### Finding the share of Te replaced by Se at which ZnCd3Te4 (P-43m) reaches a set volume per atom

The aim is the share of Te replaced by Se at which the volume per atom of ZnCd3Te4 (P-43m) comes to 34.585 Å³, within 0.300 Å³. The runs use PBE in Quantum ESPRESSO. No setting other than 0, 25, 50, 75 and 100 % can be run.

At 25 %, the first run yields 32.891 Å³.

The value lies below the target. With one point the direction is unknown, so a second run follows at 75 %, giving 29.703 Å³.

The step took the value away from the target. Going to 0 % instead gives 34.582 Å³.

The value falls within the tolerance, and no further runs are needed.